We look for an effective hole mass of 0.6 mₑ, within 0.1 mₑ, among 9 crystals of space group C222_1, calculating one candidate at a time with PBEsol in VASP 6.6.1.

From earlier calculations we already know the minimum direct gap for each candidate:

```
candidate   minimum direct gap (eV)
NaLiAl2S4                       3.4
NaLiGa2Se4                      1.9
AlGaInP3                        1.5
NaLiIn2Se4                      1.5
Na2ZnSnO4                       1.7
GaPO4                           4.6
Lu3TaO7                         3.4
Ga2InN3                         0.8
NaLiAl2Se4                      2.5
```

Earlier results show a rule for crystals of space group C222_1: if the minimum direct gap is larger, the effective hole mass is mostly larger too. The choice follows this rule.

1. We start with NaLiAl2S4. Its effective hole mass comes out as 1.1 mₑ.
2. To come down, we choose NaLiAl2Se4, whose minimum direct gap is smaller, at 2.5 eV. Its result is 0.9 mₑ.
3. This lies above the target. A crystal with a smaller minimum direct gap comes next, namely NaLiGa2Se4 (1.9 eV), and the result is 0.6 mₑ.

This crystal meets the target within the tolerance, and the search ends after three runs.